We look for the pressure that gives Ni2SeO (P4/mmm) a lattice parameter a of 3.2652 Å, within 0.0030 Å, using PBEsol calculations in VASP 6.6.1. The available runs cover 0, 2.5, 5 and 7.5 GPa and nothing in between.

A first run at 5 GPa returns 3.2282 Å. It is known that pressure usually shortens the lattice parameters. With the current value too low, the search moves to 0 GPa and obtains 3.2646 Å. The value meets the target of 3.2652 Å within the tolerance. The search is complete after two runs.